### Target density of Ga5Sb2As2P (R3m): determination of the pressure

Calculations with PBE in Quantum ESPRESSO determine the pressure at which the density of Ga5Sb2As2P (R3m) comes to 5.160 g/cm³, within 0.020 g/cm³. Calculations are available only at 0, 1.5, 3, 4.5 and 6 GPa.

The first run, at 0 GPa, gives 5.023 g/cm³. The value so far is too low. Since pressure raises the density, the next setting is 1.5 GPa, which gives 5.154 g/cm³. The result is within the tolerance, so the search stops here, after two runs.